We look for a Young's modulus of 46 GPa, within 1 GPa, among 9 crystals that contain selenium. Each candidate is calculated in turn with N12 in VASP. The table below collects the mean nearest-neighbour distance for every candidate, as found in earlier calculations.

```
candidate,structure,mean nearest-neighbour distance (Å)
Ca2InAgSe4,I-42m,2.658
AlCd2AuSe4,I-42m,2.482
AlCd2AgSe4,I-42m,2.484
InCuSe2,P3m1,2.472
LiGaSe2,I-42d,2.439
LiAlCd2Se4,I-42m,2.469
LiGa2AgSe4,I-4,2.456
Mg2InAgSe4,I-42m,2.573
CaMgInAgSe4,I-4,2.603
```

Earlier results for crystals that contain selenium show that those with a larger mean nearest-neighbour distance mostly have a lower Young's modulus. This guides the choice of the next candidate.

Candidate 1 is Ca2InAgSe4. The calculation gives 14 GPa.

That is below the target, so the next candidate has a smaller mean nearest-neighbour distance: LiGa2AgSe4, at 2.456 Å. It gives 50 GPa.

A linear estimate through the last two points gives a mean nearest-neighbour distance of about 2.478 Å. The remaining crystal closest to that is AlCd2AuSe4, at 2.482 Å. It comes out at 46 GPa.

The result is within the tolerance. This is the crystal we were searching for.